We want the lattice parameter a of ScIn3O6 (R3) to equal 5.175 Å, within 0.030 Å. The setting we vary is the share of In replaced by Al. Each run is a SevenNet-l3i5 calculation in SevenNet 0.13.0. Only the following settings can be chosen for a run: 0, 33.3, 66.7 and 100 %.

Let us start with 0 %. The result is 5.521 Å. The first run sat at one end of the range of settings, and its result came out too high. That leaves settings on one side only. The next run, at 66.7 %, gives 5.158 Å.

We have hit the target within the tolerance. The search is over. Interpolating between our results gives a more precise estimate. The value 5.175 Å would be reached at roughly 63.6 %.